Exercise: choosing from crystals of three elements by minimum direct gap

The exercise asked which of 14 crystals of three elements had a minimum direct gap of 1.08 eV, within 0.20 eV. The minimum direct gap was calculated with optB88-vdW in VASP 6.6.1, one candidate at a time. Before these calculations, the crystal structures had been relaxed with r2SCAN.

The known mean atomic mass of each candidate is given below.

```
candidate          mean atomic mass (u)
AlIn3N4 (Pm)                       53.4
YTaO4 (P2/c)                       55.6
Mg2Cd3Te5 (R3m)                   102.4
MgZn2Te3 (Cmc2_1)                  89.6
AlPO4 (I-4)                        20.3
Lu2Si2O7 (C2/m)                    47.1
K4CdAs2 (R-3m)                     59.8
MgCdTe2 (Pmc2_1)                   98.0
ZnSiP2 (I-42d)                     38.9
TiSiO4 (P321)                      23.3
K2SnCl6 (Fm-3m)                    45.5
Zn2Cd3Te5 (R3m)                   110.6
V2MoO8 (Cmm2)                      29.6
ScTaO4 (P2/c)                      48.3
```

For crystals of three elements, earlier results indicated that a higher mean atomic mass mostly went with a smaller minimum direct gap. We used this to choose among the candidates.

Starting with ScTaO4, we found a minimum direct gap of 4.16 eV.

Being too high, the result led to the choice of MgCdTe2, a crystal with a higher mean atomic mass of 98.0 u, which yielded 1.42 eV.

Drawing a straight line through the last two results, we estimated that the target lay at a mean atomic mass of about 104.2 u. The closest remaining candidate was Mg2Cd3Te5 (102.4 u), which gave 0.98 eV.

This crystal met the target within the tolerance, and the search ended after three runs.